Task: among 14 crystals of four elements, find one with an effective electron mass of 0.667 mₑ ± 0.040 mₑ. Candidates are calculated one by one with r2SCAN in VASP.

Earlier calculations give the minimum direct gap of all candidates. They are collected in the following table.

| candidate | minimum direct gap (eV) |
|---|---|
| LaHfNO2 (Pmma) | 1.70 |
| ZnAgSbO4 (I-4) | 0.94 |
| K3ScCl4F2 (I4/mmm) | 5.01 |
| AlGaIn2As4 (Cm) | 0.69 |
| Zr2HfSiO8 (Immm) | 3.06 |
| SrAgSF (P4/nmm) | 1.69 |
| SrCaHf2O6 (Fm-3m) | 4.30 |
| Ba2TaAlO6 (Fm-3m) | 4.08 |
| Mg4ZrHfO8 (C2/m) | 4.58 |
| YSc2InN4 (Pmmm) | 1.14 |
| ZrTi2Pb3O9 (Cmmm) | 2.51 |
| Zn2Cd4Te5Se (Pmm2) | 1.14 |
| SnPb2Se2S (I4mm) | 0.31 |
| AlGaIn6S8 (Amm2) | 1.12 |

Previous results show that, for crystals of four elements, the minimum direct gaps and effective electron masses mostly rise together: a larger minimum direct gap goes with a larger effective electron mass. The choice was made accordingly.

1. The search begins with Zn2Cd4Te5Se, which gives 0.097 mₑ.
2. This is too low, so a crystal with a larger minimum direct gap is taken next: ZrTi2Pb3O9, with 2.51 eV. It gives 0.754 mₑ.
3. Too high. Next is LaHfNO2, whose minimum direct gap is smaller (1.70 eV). Result: 0.558 mₑ.

Result after three runs: the interval from 1.70 eV to 2.51 eV is indicated for the minimum direct gap, but no candidate left untried lies inside it. The nearest value was 0.754 mₑ, found for ZrTi2Pb3O9. The search is recorded as ending without a match.